**Biaxial strain in the (010) plane and the maximum zone-centre phonon frequency without LO shift of Si3Sn (Fmm2)**

We seek the biaxial strain in the (010) plane that brings the maximum zone-centre phonon frequency without LO shift of Si3Sn (Fmm2) to 465.5 cm⁻¹, within 1.0 cm⁻¹, using PBE calculations in SIESTA. Runs can be made only at -1.5, -0.75, 0, +0.75 and +1.5 %.

First run, at 0 %: 471.8 cm⁻¹.

Since the value is too high and one run cannot show the direction, the next run is at -1.5 %. It gives 484.9 cm⁻¹.

A straight line through the last two runs reaches the target at about +0.72 %. The nearest available setting is +0.75 %, which gives 464.9 cm⁻¹.

This is close enough to the target, and the search ends here after three runs.